The task is to find an effective hole mass of 1.035 mₑ, within 0.080 mₑ, among 11 crystals that contain oxygen. Candidates are calculated one at a time using r2SCAN+D4 in VASP.

Known values of the band gap, from earlier calculations, are as follows:

```
candidate	structure	band gap (eV)
MgZn3O4	Pmc2_1	1.792
Ba3MgO4	Pm-3m	1.093
Bi2O3	Fd-3m	2.841
MgO	rock salt	5.804
InSb2BrO4	P4/mmm	1.231
AgNO2	Imm2	1.343
Sb2O3	Fd-3m	3.429
Ag6AsPO6	R3	1.706
LiHO	P4/nmm	5.006
Ag3PO3	R3c	1.386
LiAsO3	R-3	4.633
```

Earlier results for crystals that contain oxygen show that those with a larger band gap mostly have a larger effective hole mass. This guides the choice of candidates. First, Ag6AsPO6: the result is 0.832 mₑ. The value is short of the target, so we pick MgZn3O4, whose band gap is larger at 1.792 eV. The calculation gives 0.880 mₑ. Since the value is below the target, we turn to Bi2O3, with a larger band gap of 2.841 eV. It returns 2.860 mₑ. Status: no match found. The rule guiding the search, together with the results so far, puts the required band gap between 1.792 eV and 2.841 eV. None of the candidates not yet computed lies there. Closest result: MgZn3O4, with 0.880 mₑ.